### Finding a match for a given maximum zone-centre phonon frequency without LO shift in crystals of three elements

Search among 10 crystals of three elements for a maximum zone-centre phonon frequency without LO shift of 339.6 cm⁻¹, tolerance 20.0 cm⁻¹. Method: PET-MAD-S 1.6 in UPET, one candidate per run.

For every candidate, the mean atomic mass is known in advance. It is given below.

```
candidate              mean atomic mass (u)
YAlN2 (P3m1)                          35.98
TaVO5 (P-1)                           44.56
Sr2AgPt (R3m)                        119.55
Sc2VN3 (P-3m1)                        30.48
RbBr2Cl (P4/mmm)                      70.18
Ti3WO8 (P2/m)                         37.95
TiNbSi2 (R-3m)                        49.24
Sn3Te2S (I4/mmm)                     107.23
PdPtSi (half-Heusler)                109.86
TiRuGe (P4/nmm)                       73.86
```

For crystals of three elements, earlier results show a trend: those with a higher mean atomic mass mostly have a lower maximum zone-centre phonon frequency without LO shift. The search uses this.

The first run is on Sr2AgPt. It gives 168.8 cm⁻¹. Too low. Next is a crystal with a lower mean atomic mass: Sn3Te2S, at 107.23 u. It gives 129.8 cm⁻¹. The result for Sn3Te2S moved away from the target, against the rule of thumb. The mean atomic mass does not decide alone. The search continues. To raise the result, the search moves to a lower mean atomic mass, choosing TiRuGe (73.86 u). Its result is 333.6 cm⁻¹. That matches the target of 339.6 cm⁻¹. This is the crystal sought.